Finding a target effective electron mass among crystals that contain zinc

Which of 12 crystals that contain zinc has an effective electron mass of 0.264 mₑ, within 0.010 mₑ? The effective electron mass is calculated with r2SCAN in VASP, one candidate at a time.

Known values of the band gap, from earlier calculations, for each candidate:

```
candidate             band gap (eV)
ZnCd6Hg3Te8Se2 (C2)            0.51
Cs4ZnAsP (R3m)                 1.08
Zn2Cd3Se2S3 (Cm)               1.52
ZnCuSn4O10 (Amm2)              1.02
ZnSiAsP (P-4)                  1.48
HfZn4SiO8 (I-4)                3.02
Zn3Hg2Se4S (R3m)               0.40
ZnCuAgSiSe4 (I-4)              0.71
ZnBeCdHgS4 (Cm)                1.21
Mg3Zn2BeCd2S8 (Cmm2)           2.96
ZnCO3 (R-3c)                   4.34
ZnAl2In2CdO8 (Imm2)            2.33
```

For crystals that contain zinc, a larger band gap has mostly gone with a larger effective electron mass in earlier results. The choice is guided by that.

For Cs4ZnAsP, the first candidate, the effective electron mass is 0.302 mₑ. That is too high, so a crystal with a smaller band gap is next: ZnCuAgSiSe4, whose band gap is 0.71 eV. It gives 0.119 mₑ. Linear estimate: a band gap near 1.00 eV. The closest remaining candidate is ZnCuSn4O10 at 1.02 eV, which yields 0.257 mₑ. The search ends here, after three runs: this crystal meets the target, 0.264 mₑ.